Using HSE06 in the unnamed plane-wave code, we determined the strain along [110] under uniaxial stress required for the volume per atom of GaCuTe2 (I-42d) to equal 27.77 Å³ within 0.01 Å³. Runs are available at -0.5, 0, +0.5 and +1 % and at no other settings.

The first run was performed at 0 % and gave 27.64 Å³. The value obtained so far was too low. Since stretching a crystal usually gives it more volume, the next run used +1 %, which gave 27.77 Å³. The result is within the tolerance, and no further runs were needed. In total the search took two runs.